## Picking one of the films that contain aluminium by its electron affinity

This search covers 15 films that contain aluminium. The aim is an electron affinity of 3.667 eV, within 0.080 eV, calculated with HSE06@PBE in GPAW 26.7.0, one crystal after another. Before these calculations, another method, PBEsol, relaxes the crystal structures. Below, the table gives each candidate with its band gap from earlier calculations.

| candidate | crystal structure | film | band gap (eV) |
|---|---|---|---|
| AlP(110) | zinc blende | 3.9 Å | 3.1 |
| Al2O3(100) | C2/m | 17.3 Å | 6.1 |
| Al3SbAs2(100) | Imm2 | 4.1 Å | 2.5 |
| AlGaS3(100) | C2/m | 7.6 Å | 1.8 |
| Al3InAs4(010) | Cm | 8.2 Å | 1.8 |
| AlGa3As2P2(010) | Cm | 9.8 Å | 1.5 |
| AlGaInAs3(110) | C222_1 | 16.5 Å | 0.8 |
| Al3In2P5(100) | Imm2 | 8.0 Å | 2.1 |
| LaAlH6(11-20) | R-3m | 16.1 Å | 3.2 |
| AlGa4As4P(010) | Cm | 4.0 Å | 2.4 |
| NbAlO4(100) | C2/m | 17.4 Å | 5.2 |
| Al2InAsP2(100) | Imm2 | 4.0 Å | 2.7 |
| AlGaAg2As2I2(100) | C2 | 9.2 Å | 1.2 |
| AlN(10-10) | wurtzite | 8.1 Å | 3.8 |
| AlGa2SbAs2(100) | Pmn2_1 | 6.2 Å | 0.7 |

The choice follows a trend from earlier results: in films that contain aluminium, the band gap and electron affinity mostly move in opposite directions, so a larger band gap points to a smaller electron affinity.

First candidate: AlGaS3(100). Its electron affinity comes out at 5.086 eV. Above target, so a larger band gap is next: NbAlO4(100) (5.2 eV) gives 3.706 eV. This is the crystal we want, and the search ends.